# The change in volume per atom of Sb2PI (P3m1) as a function of pressure

The aim is to determine at which pressure the change in volume per atom of Sb2PI (P3m1) reaches −6.8 %, within 0.4 %. This is addressed with calculations at the r2SCAN+D3(BJ) level in the unnamed code. Calculations are available only at 1.5, 3, 4.5 and 6 GPa.

At 4.5 GPa, the starting point, the calculation gives −9.1 %.

This is below the target. As a single run does not show which direction to take, a second run is made at 3 GPa. It gives −6.7 %.

The value is thus close enough to the target of −6.8 %, and the search concludes.

Interpolated between the calculated points, exactly −6.8 % would be attained at about 3.06 GPa.